The aim here is to find the biaxial strain in the (0001) plane at which the density of FeCoNi2 (R-3m) reaches 9.09 g/cm³, within 0.01 g/cm³. The calculations use SevenNet-l3i5 in SevenNet. Only the settings -1.5, -1, -0.5 and 0 % were available for the calculations.

At -0.5 %, the first calculation gives 8.92 g/cm³. The value so far is too low. Since stretching a crystal usually lowers its density, the next setting should lie on the side that corrects this, so we try -1 %, which gives 9.00 g/cm³. From the last two runs, a linear estimate gives about -1.56 %. We take the nearest available setting, -1.5 %, and obtain 9.09 g/cm³. Since the result now agrees with the target within the tolerance, no further runs are needed.